Among 10 films that contain selenium, one with an ionisation energy of 4.895 eV, within 0.060 eV, was sought. Each candidate was calculated in turn with PBE in Quantum ESPRESSO.

The band gap of each candidate was known from earlier calculations and is listed below.

```
candidate	crystal structure	film	band gap (eV)
Hg5Te3Se2(100)	C2	20.5 Å	0.16
ZnIn2Se4(101)	I-42m	15.7 Å	0.88
Ca2TeSe(11-20)	R-3m	6.5 Å	1.06
Pb3TeSe2(010)	C2/m	13.4 Å	0.73
LiSbSe2(010)	P2_1/m	14.4 Å	0.37
Sn2Pb3Se3S2(11-20)	R-3m	6.4 Å	0.29
MgCd4Se5(11-20)	R3m	6.5 Å	1.62
CaSeO3(110)	Pnma	10.3 Å	4.13
Zn2Cd3Se3S2(010)	Cm	4.2 Å	2.14
MnCdSe2(11-20)	R3m	4.3 Å	0.72
```

For films that contain selenium, earlier results indicated that the ionisation energy is mostly higher where the band gap is larger. This was used to pick candidates.

1. The first candidate was CaSeO3(110), with an ionisation energy of 6.129 eV.
2. The result was above the target, and the next candidate was chosen with a smaller band gap. This was Zn2Cd3Se3S2(010) (2.14 eV), which gave 5.870 eV.
3. Being too high, this pointed to a crystal with a smaller band gap. The choice was LiSbSe2(010), with 0.37 eV, and it gave 4.912 eV.

The search ended here, since this crystal was the one being looked for.